# Which strain along [010] under uniaxial stress gives HfTiMo2 (P2/m) the Fermi velocity we want?

In this exercise, we look for the strain along [010] under uniaxial stress at which HfTiMo2 (P2/m) has a Fermi velocity of 4.38 ×10⁵ m/s, to within 0.02 ×10⁵ m/s. The calculations use r2SCAN in Quantum ESPRESSO. The crystal structures had been relaxed with PBEsol before these calculations. You can only run the calculation at the following settings: -1.6, -0.8, 0, +0.8 and +1.6 %.

Starting at +1.6 %, we obtain 4.07 ×10⁵ m/s. Our first run sat at the end of the range of settings, and its value came out too low. Only settings on one side remain, so we try 0 % next, which gives 4.29 ×10⁵ m/s. From a straight line through the last two points, the target should lie near -0.65 %. The closest setting we can use is -0.8 %, and there the result is 4.39 ×10⁵ m/s. That meets the target of 4.38 ×10⁵ m/s within the tolerance, and the search ends.